The task is to find the share of Bi replaced by Sb at which PbBi2Te4 (single layer) has an ionisation energy of 5.26 eV, within 0.02 eV. Calculations with r2SCAN in VASP provide the answer. Only the settings 0, 16.7, 66.7, 83.3 and 100 % are available for runs.

A first calculation at 0 % gives 5.65 eV. The first value is too high, and the setting behind it already lies at the edge of the range. The remaining candidates all lie on one side, and 66.7 % comes next. It yields 5.36 eV. The last two runs, joined by a straight line, suggest about 90 %. The closest available choice is 83.3 %, and it yields 5.33 eV. Still short of the target, you push on to 100 %. The result is 5.27 eV. With this result the search is complete.